The density of SrF2 (fluorite) should come to 4.391 g/cm³, within 0.006 g/cm³. The question is which biaxial strain in the (001) plane achieves this, and PBEsol calculations in CP2K settle it. Runs were possible at a fixed set of values, namely -2.25, -1.5, -0.75 and 0 %.

A first run at -0.75 % returns 4.307 g/cm³. So far the value is too low. Physics tells us that stretching a crystal usually lowers its density. That points the search toward -1.5 %. The run there gives 4.348 g/cm³.

A straight line through the last two runs reaches the target at about -2.29 %. The nearest available setting is -2.25 %, which gives 4.389 g/cm³. At -2.25 %, the result is 4.389 g/cm³. That meets the target of 4.391 g/cm³. The search took three runs.

Here are all the runs, in the order they were carried out.

| strain (%) | density (g/cm³) |
|---|---|
| -0.75 | 4.307 |
| -1.5 | 4.348 |
| -2.25 | 4.389 |